**Matching a wanted formation energy across crystals of three elements**

This workflow searches 14 crystals of three elements for one whose formation energy equals -0.3767 eV/atom to within 0.0900 eV/atom, calculating candidates one after another with PBEsol in VASP 6.6.1. The following table gives the mean nearest-neighbour distance of the candidates, taken from calculations made earlier.

\begin{tabular}{lr}
\hline
candidate & mean nearest-neighbour distance (Å) \\
\hline
Mg2SnS3 (Immm) & 2.61 \\
SrAl2P2 (P6\_3/mmc) & 2.56 \\
In2Ag2Sn (Cm) & 2.96 \\
Al2GaP3 (I-4m2) & 2.36 \\
Al6AsP5 (Pm) & 2.37 \\
HfSn3O8 (C222) & 2.05 \\
In3Ag5O4 (Pm) & 2.11 \\
Li2SiO3 (Cmc2\_1) & 1.73 \\
MgZn2O3 (I-4m2) & 1.97 \\
ZnSn2Te3 (P-3m1) & 3.00 \\
KAl2Ga (F-43m) & 3.03 \\
Ti2TaAl5 (P4/mmm) & 2.76 \\
Ta2NbP3 (Amm2) & 2.52 \\
CoNiPd2 (P3m1) & 2.50 \\
\hline
\end{tabular}

Among crystals of three elements, earlier results show that those with a larger mean nearest-neighbour distance mostly have a higher formation energy. This guides the choice of the next candidate.

The search starts with In2Ag2Sn, and the calculation gives 0.0362 eV/atom. With the last result too high, Ti2TaAl5 is chosen next for its smaller mean nearest-neighbour distance of 2.76 Å. Its calculation gives -0.3615 eV/atom. The result matches the target of -0.3767 eV/atom within the tolerance, so the search stops with this crystal.